Which strain along [0001] under uniaxial stress gives SrBi2O6 (P-31m) a density of 6.52 g/cm³, within 0.01 g/cm³, is the question here, and calculations with MACE-MPA-0 in MACE settle it. Only the settings -3, -1.5, 0, +1.5 and +3 % enter the calculations, so the answer must come from among them.

A first run at -3 % returns 6.74 g/cm³. The value so far is too high. Since stretching a crystal usually lowers its density, the search moves to 0 %, which gives 6.59 g/cm³. From the last two runs, a linear estimate gives about +1.4 %. The nearest setting we can use is +1.5 %, which yields 6.52 g/cm³. This is within the tolerance of the target value, so the search ends.